## Which of the crystals that contain silicon has the minimum direct gap I want?

I look for a minimum direct gap of 6.1 eV, within 0.3 eV, among 13 crystals that contain silicon. The calculations are done with HSE06 in Quantum ESPRESSO, one crystal at a time. These values rest on structures that had already been relaxed, using PBEsol rather than the present method. I already know the mean atomic mass of all candidates. Here it is:

| candidate | mean atomic mass (u) |
|---|---|
| CdAg2SiS4 (I-42m) | 60.56 |
| ZrSiC2 (P6_3mc) | 35.83 |
| ZnAg2SiS4 (I-4) | 54.68 |
| SiO2 (I4_1/amd) | 20.03 |
| KAlSi (half-Heusler) | 31.39 |
| ScAlSi2O7 (C2) | 21.83 |
| TiNiSi (half-Heusler) | 44.88 |
| TiSiO4 (I-4) | 23.32 |
| ZnAu2SiS4 (I-4) | 76.96 |
| SiO2 (P6_222) | 20.03 |
| Sr2Si (Pnma) | 67.78 |
| SiO2 (P4_12_12) | 20.03 |
| ZnCu2SiS4 (I-4) | 43.60 |

I rely on a pattern seen earlier for crystals that contain silicon: those with a higher mean atomic mass mostly show a smaller minimum direct gap. To begin, I calculate ScAlSi2O7 and obtain a minimum direct gap of 6.7 eV. That is too high, so I turn to a crystal with a higher mean atomic mass: TiSiO4, at 23.32 u. It gives 6.1 eV. That is within the tolerance, so this is the crystal I was looking for.